For Sr (bcc), the share of Sr replaced by Ba giving a lattice parameter a of 4.79 Å (within 0.01 Å) is determined by PBEsol calculations in GPAW. Results can be obtained for 0, 25, 50, 75 and 100 %, but not for intermediate or other settings.

At 75 %, the first run yields 4.83 Å.

Since the value is too high and one point gives no direction, 50 % is tried next, giving 4.79 Å.

With the target of 4.79 Å met within tolerance, no further run is needed. The search took two runs.